Goal: a volume per atom of 21.6 Å³ (tolerance 1.0 Å³) among 15 crystals of space group Immm. Method: PET-MAD-S 1.6 in UPET, one candidate per run. I list the candidates with their mean atomic mass, which was available before the search.

```
candidate    mean atomic mass (u)
Al2CuAg2                    66.65
Zr2HfO6                     50.77
Li4AgBr2Cl3                 40.18
La3Ag4Sn4                  120.28
Rb2CdI3Cl                   99.93
Y2Al3N5                     32.88
Hf2TaC3                     95.66
VPt2                       147.03
Ge3Se2S                     67.98
Ba3Al2In2                   99.37
Li9BiSb2                    42.91
YAl4N5                      26.69
Ge2SnS3                     60.02
AlIn2N3                     49.77
ZrHf4C5                     86.52
```

Earlier results for crystals of space group Immm link the two properties: a higher mean atomic mass mostly means a larger volume per atom. I pick the candidate accordingly.

Starting candidate: YAl4N5, result 9.7 Å³. Since the value falls short of the target, I took Ge3Se2S, whose mean atomic mass is higher at 67.98 u. The result was 21.6 Å³. That matches the target of 21.6 Å³ within the tolerance, so this is the crystal I was after.